Tuning the strain normal to the plane of CoCu (P3m1) by biaxial strain in the (0001) plane

Calculations with PBE in VASP are used to find a suitable biaxial strain in the (0001) plane for CoCu (P3m1). The target is a strain normal to the plane of -0.92 %. The tolerance is 0.09 %. The available settings are limited to -1.5, -0.75, +0.75 and +1.5 %.

The starting setting is -1.5 %. The calculated value there is 0.89 %.

The value so far is too high. Since a crystal that is stretched in a plane usually gets thinner across it, the next setting is taken from the side this points to. That setting is -0.75 %. It gives 0.45 %.

The linear estimate through the two latest points is +1.59 %. Rounded to an available setting, this is +1.5 %. The calculation there gives -0.90 %.

The target of -0.92 % is reached within the tolerance. The search stops after three runs.

Each run of the workflow has one row in the table below. The rows keep the order of the runs.

| strain (%) | normal strain (%) |
|---|---|
| -1.5 | 0.89 |
| -0.75 | 0.45 |
| 1.5 | -0.90 |